Finding the pressure that gives CaTi2PbO6 (P4/mmm) a target lattice parameter c

The question addressed here is what pressure gives CaTi2PbO6 (P4/mmm) a lattice parameter c of 7.753 Å, to within 0.003 Å. Each step is a calculation with PBEsol, carried out in VASP 6.6.1. The available settings are limited to 0, 1.5, 3 and 4.5 GPa.

A first calculation at 0 GPa returns 7.772 Å. It is known that pressure usually shortens the lattice parameters. As the value at this point was too high, 3 GPa was chosen next and returned 7.732 Å. Drawing a straight line through the last two results puts the target near 1.4 GPa. At 1.5 GPa, the nearest setting available, the value is 7.752 Å. The result falls within the tolerance, which completes the search.